Finding the biaxial strain in the (001) plane that gives CuSn3O4 (P4mm) a chosen volume per atom

The aim is to find the biaxial strain in the (001) plane at which the volume per atom of CuSn3O4 (P4mm) reaches 17.01 Å³, within 0.02 Å³. Calculations with rev-vdW-DF2 in VASP 6.6.1 answer this. The available runs cover the settings 0, +1, +2 and +3 %. No other setting can be run.

Starting at 0 %, the calculation returns 16.74 Å³.

The last result was too low. The correction follows from the fact that stretching a crystal usually gives it more volume. The next run was made at +2 %. This gave 17.01 Å³. With this result, the target of 17.01 Å³ is met within the tolerance. The search is complete.